The question is which of 12 crystals of space group P3m1 has a transverse speed of sound of 1.76 km/s, to within 0.10 km/s. Candidates are calculated one after the other with PET-MAD-S 1.6 in UPET.

The mean nearest-neighbour distance of every candidate is known from earlier calculations. The following table collects these values.

```
candidate   mean nearest-neighbour distance (Å)
B3P2N                                     1.773
NbMo3C2N2                                 2.168
Nb3Al2WC2                                 2.322
Al2GaAs3                                  2.456
GaIn2As3                                  2.546
Ge5PbC6                                   1.995
Si5PbC6                                   1.907
Ga3AsPN                                   2.174
AlGa2Sb2P                                 2.510
MgCd5Se3S3                                2.560
Cd3TeSeS                                  2.632
Sn5PbC6                                   2.193
```

Among crystals of space group P3m1, a larger mean nearest-neighbour distance mostly goes with a smaller value of the transverse speed of sound, according to earlier results. The search uses this relation.

The calculation begins with B3P2N and yields 6.93 km/s.

The result is above the target. Moving to a larger mean nearest-neighbour distance leads to Cd3TeSeS, whose mean nearest-neighbour distance is 2.632 Å. The calculation gives 1.70 km/s.

This crystal meets the target of 1.76 km/s within the tolerance. Two runs were needed in total.